Among 14 crystals of space group P-6m2, one with a longitudinal speed of sound of 6.84 km/s, within 0.08 km/s, is sought. Calculations with r2SCAN in the unnamed code are run one candidate at a time.

The volume per atom of every candidate is known from earlier calculations. We list them below.

| candidate | volume per atom (Å³) |
|---|---|
| CuRu3 | 13.218 |
| NbMoSiC | 13.327 |
| Zr3MoN4 | 11.490 |
| ScAlIn2O6 | 11.861 |
| Ta2VN3 | 10.089 |
| WP2 | 16.529 |
| Mg7Zn | 21.193 |
| Ta2MoN3 | 10.563 |
| Mo2AsP | 15.246 |
| RbGe2AsBr2 | 28.323 |
| Mo2AlC | 13.069 |
| TiNbN2 | 10.291 |
| Ta3VN4 | 10.265 |
| Nb2AsP | 16.787 |

We choose candidates using a trend in earlier results for crystals of space group P-6m2. In these, the longitudinal speed of sound is mostly lower when the volume per atom is larger.

Zr3MoN4 is the first candidate. It gives 7.60 km/s.

Too high. A crystal with a larger volume per atom is next. Mo2AsP has 15.246 Å³ and gives 6.89 km/s.

With 6.89 km/s, Mo2AsP meets the target. In total, two runs were made.